A maximum zone-centre phonon frequency without LO shift of 381.7 cm⁻¹, within 20.0 cm⁻¹, is the target of this search among 14 crystals of space group Cmmm. For each candidate, the maximum zone-centre phonon frequency without LO shift is obtained from a separate HSE06 calculation in the unnamed plane-wave code. Values of mean nearest-neighbour distance from earlier calculations are given for each candidate in the following table.

| candidate | mean nearest-neighbour distance (Å) |
|---|---|
| HfMo2N | 2.14 |
| InWO4 | 1.97 |
| Ba3Ni | 3.09 |
| Hf2TaN | 2.19 |
| Hf2NbN | 2.19 |
| CuRuMo2 | 2.67 |
| ZrHf2N | 2.23 |
| Ta2S5 | 2.37 |
| HfTi2N | 2.10 |
| Al7Ag | 2.82 |
| AlWO4 | 1.90 |
| Al7Ru | 2.72 |
| La4TeSO4 | 2.59 |
| Al3Rh5 | 2.55 |

Candidates are selected using a trend found in earlier results for crystals of space group Cmmm: those with a larger mean nearest-neighbour distance mostly have a lower maximum zone-centre phonon frequency without LO shift.

As the first candidate, Al7Ag is calculated, and its maximum zone-centre phonon frequency without LO shift comes out as 315.2 cm⁻¹. The last result falls short of the target. A candidate with a smaller mean nearest-neighbour distance is therefore calculated: CuRuMo2 (2.67 Å), which yields 248.5 cm⁻¹. Contrary to expectation, CuRuMo2 gives a value further from the target. This indicates that the mean nearest-neighbour distance is not all that counts, and further candidates are considered. A smaller mean nearest-neighbour distance is sought in the next candidate because the last result lies below the target. This leads to Al3Rh5, with 2.55 Å, which gives 374.6 cm⁻¹. The search ends here, since this crystal reaches the target of 381.7 cm⁻¹ within the tolerance after three runs.